The in-plane stress of ZrSnSe4 (P-3m1) should come to 1.55 GPa, within 0.30 GPa. Runs with PBE+D3(BJ) in VASP 6.6.1 search for the biaxial strain in the (0001) plane that gives it. Settings are limited to -2.4, -1.2, +1.2 and +2.4 %.

First run at +2.4 %: 2.72 GPa.
More stretching needs more tensile stress. With the current value too high, the next setting is +1.2 %, which yields 1.44 GPa.
That is close enough to the target of 1.55 GPa, and the search stops after two runs.